The aim is to find the biaxial strain in the (001) plane at which the volume per atom of TaNbRu2 (P4/mmm) reaches 15.84 Å³, to within 0.01 Å³. This is answered with PBEsol calculations in GPAW 26.7.0. The available runs are restricted to 0, +0.75, +1.5 and +2.25 %.

Starting at 0 % yields 15.55 Å³. The value so far is too low. Since stretching a crystal usually gives it more volume, the next setting lies on the side this indicates, and +0.75 % gives 15.64 Å³.

On a linear estimate from the two most recent runs, the target lies near +2.42 %. A run at +2.25 %, the nearest available setting, gives 15.84 Å³. That lies within tolerance of the target of 15.84 Å³, and the search stops after three runs.